A search among crystals that contain tin for a given elastic constant C11

The aim is to find, among 11 crystals that contain tin, one whose elastic constant C11 is 107 GPa within 8 GPa. Candidates are done one at a time, with MACE-MPA-0 in MACE 0.3.16.

The table below gives the volume per atom of each candidate, taken from earlier calculations.

| candidate | structure | volume per atom (Å³) |
|---|---|---|
| SrFe2SnO6 | P4/mmm | 12.01 |
| Ni3SnBi | P-6m2 | 16.83 |
| GeSnPb2 | P-4m2 | 35.55 |
| Ge3Sn2C | P3m1 | 22.68 |
| GeSn4 | R-3m | 33.15 |
| Pd5Sn | R32 | 16.21 |
| Mg4SnO5 | R-3m | 10.91 |
| HgSnSe2 | R-3m | 25.90 |
| TiSnN2 | R-3m | 12.93 |
| ZrHf2SnO8 | R3m | 11.10 |
| NiAuSnSb | P3m1 | 20.66 |

Among crystals that contain tin, those with a larger volume per atom mostly have a lower elastic constant C11. Earlier results show this. The search uses it.

The first candidate is GeSn4. Its elastic constant C11 comes out at 50 GPa. The result is below the target, so a crystal with a smaller volume per atom comes next. This is HgSnSe2, with 25.90 Å³. Its result is 70 GPa. Joining the last two results with a straight line gives a target volume per atom of about 12.49 Å³. Next is TiSnN2, the closest left at 12.93 Å³. It gives 238 GPa. A linear estimate from the last two results gives a volume per atom of about 23.04 Å³. The nearest remaining candidate is Ge3Sn2C, with 22.68 Å³. Its result is 89 GPa. The linear estimate from the last two results is a volume per atom of about 21.50 Å³. Among the remaining candidates, NiAuSnSb is nearest, with 20.66 Å³. The result is 127 GPa. Nothing was found in five runs. By the search rule and the results so far, the volume per atom of the wanted crystal lies between 20.66 Å³ and 22.68 Å³. No candidate left to try falls there. The closest was Ge3Sn2C's, 89 GPa.